Calculations with PBE in VASP are used to find the biaxial strain in the (001) plane at which the density of Si5GeN8 (Pm) comes to 3.597 g/cm³, allowing a deviation of 0.007 g/cm³. It should be understood that results can be obtained solely at -1.5, -0.75, 0, +0.75 and +1.5 %.

The search begins at 0 %, where the value obtained is 3.523 g/cm³.

The next run uses −1.5 % and gives 3.593 g/cm³. This setting was chosen because the value so far was too low, and stretching a crystal usually lowers its density. This value lies within the tolerance, so no further runs are needed.